Which of 13 crystals of space group C2/m has a minimum direct gap of 0.66 eV, within 0.10 eV? We calculate the minimum direct gap for one candidate at a time with r2SCAN+D3(BJ) in GPAW.

Earlier calculations give the mean nearest-neighbour distance of each candidate:

```json
[
  {"candidate": "GeAs", "mean nearest-neighbour distance (Å)": 2.448},
  {"candidate": "SiBr3", "mean nearest-neighbour distance (Å)": 2.209},
  {"candidate": "AlSe", "mean nearest-neighbour distance (Å)": 2.453},
  {"candidate": "InCuI4", "mean nearest-neighbour distance (Å)": 2.872},
  {"candidate": "TeSe2", "mean nearest-neighbour distance (Å)": 2.516},
  {"candidate": "GeSnSe2S2", "mean nearest-neighbour distance (Å)": 2.512},
  {"candidate": "Zr2TiSe6", "mean nearest-neighbour distance (Å)": 2.614},
  {"candidate": "MoTeSe", "mean nearest-neighbour distance (Å)": 2.587},
  {"candidate": "InCuBr4", "mean nearest-neighbour distance (Å)": 2.657},
  {"candidate": "Bi2Sb2Te5S", "mean nearest-neighbour distance (Å)": 3.007},
  {"candidate": "ZrSeS", "mean nearest-neighbour distance (Å)": 2.594},
  {"candidate": "AlTe", "mean nearest-neighbour distance (Å)": 2.603},
  {"candidate": "ZnPS3", "mean nearest-neighbour distance (Å)": 2.133}
]
```

Among crystals of space group C2/m, those with a larger mean nearest-neighbour distance mostly have a smaller minimum direct gap, according to earlier results. The search follows this.

The first candidate is ZnPS3. Its minimum direct gap comes out as 2.82 eV. Since the value is too high, the next candidate has a larger mean nearest-neighbour distance. That is TeSe2, with 2.516 Å. Its result is 1.18 eV. A linear estimate from the last two points gives a mean nearest-neighbour distance of about 2.637 Å. Of those left, InCuBr4 comes nearest, with 2.657 Å. It gives 0.76 eV. So this crystal is the one. The search took three runs.